**The biaxial strain in the (0001) plane at which LaLuO3 (P3m1) reaches a target strain normal to the plane**

The question here is which biaxial strain in the (0001) plane gives LaLuO3 (P3m1) a strain normal to the plane of 2.110 %, to within 0.200 %. Calculations with PET-OMat-S, run in UPET 0.3.1, are used to answer it. Calculations are available only at the following settings: -2, -1, +1 and +2 %.

We begin at -1 %, which yields 1.114 %. The value so far is too low. Since a crystal that is stretched in a plane usually gets thinner across it, the next run moves to -2 %, which gives 2.161 %. This value satisfies the tolerance, so the protocol stops at this point. For reference, interpolating between the runs gives about -1.95 % as the setting for exactly 2.110 %.